The question was at which share of Se replaced by As the lattice parameter a of FeSe (NiAs type) reaches 3.8347 Å, to within 0.0010 Å. I've tried to answer it with PET-OMat-S calculations in UPET 0.3.1. The calculations can only be run at 0, 6.25, 12.5 and 25 %.

At 0 %, the starting point, the result was 3.8429 Å. The first run used a setting at one end of the range, and its result was too high. That leaves only the settings on one side, so I tried 6.25 % next, which gave 3.8388 Å. Drawing a straight line through the last two results gives about 12.5 % for the target. The closest setting I could use was 12.5 %, and there the result was 3.8316 Å. So the search ends without a match. The target, 3.8347 Å, falls between the results for the neighbouring settings 6.25 % and 12.5 %, and neither is within the tolerance. The closest result is 3.8316 Å, for 12.5 %. On a straight line between the two, the target would be met at about 9.8 %.